# Protocol: the biaxial strain in the (001) plane needed for a target density of Ta3Pt5W2 (P4/mmm)

I want to find the biaxial strain in the (001) plane at which Ta3Pt5W2 (P4/mmm) has a density of 20.311 g/cm³, within 0.030 g/cm³. For this, I run PBEsol calculations in VASP 6.6.1. The protocol allows runs at -2.25, -1.5, -0.75 and 0 % and at no other settings.

My first calculation is at 0 %, with a result of 20.129 g/cm³.

The result so far is too low. Since stretching a crystal usually lowers its density, I move to -0.75 %, which gives 20.301 g/cm³.

With this the target is met, and I close the search after two runs.